Finding the biaxial strain in the (100) plane that gives TaNbV2O10 (Pm) a chosen in-plane stress

For TaNbV2O10 (Pm), an in-plane stress of −4.839 GPa is targeted, with a tolerance of 0.800 GPa. The biaxial strain in the (100) plane is varied, and each setting is calculated with r2SCAN in the unnamed plane-wave code. The available runs cover the settings -2.4, -1.2, +1.2 and +2.4 %. No other setting can be run.

At +2.4 %, the result is 7.178 GPa. The last result was too high. The correction follows from the fact that more stretching needs more tensile stress. The next run was made at +1.2 %. This gave 4.121 GPa. The last two runs suggest, by a linear estimate, a setting of about −2.3 %. The closest available one is −2.4 %. It gives −8.252 GPa. Following a straight line through the two latest results, the target should lie near −1.4 %. The run is made at −1.2 % and yields −4.296 GPa. The target was −4.839 GPa, and this result lies within the tolerance. The search therefore ends.